This search asks which pressure gives Na2HgO2 (I4/mmm) a band gap of 1.53 eV, within 0.01 eV. The calculations are done with rev-vdW-DF2 in CP2K 2026.2. Runs can be done at 0, 2.5, 5 and 7.5 GPa, but not at any setting in between or beyond.

The first run, at 0 GPa, gives 1.65 eV.

The first run used the setting at one end of the range, and its value came out too high. That leaves only settings on one side, so the next run uses 2.5 GPa. It gives 1.64 eV.

We are getting closer but are not there yet. A run further on, at 5 GPa, gives 1.52 eV.

That falls close enough to 1.53 eV, and the search is done.